# Finding the biaxial strain in the (11-20) plane that gives SiO2 (P6_3/mmc) a target mean nearest-neighbour distance

We determine the biaxial strain in the (11-20) plane at which SiO2 (P6_3/mmc) has a mean nearest-neighbour distance of 1.607 Å. The tolerance is 0.001 Å. Calculations use PBE+D3(BJ) as implemented in CP2K. Calculations are available only at -3, -2, -1 and 0 %.

The first run, at 0 %, gives 1.613 Å. The result to date is too high. The next step follows from the fact that stretching a crystal usually moves its atoms apart. Setting −2 % gives 1.601 Å. A linear estimate places the target near −1.0 %. The closest available setting is −1 %. The run gives 1.607 Å. The search is complete after three runs, as this result lies within the tolerance.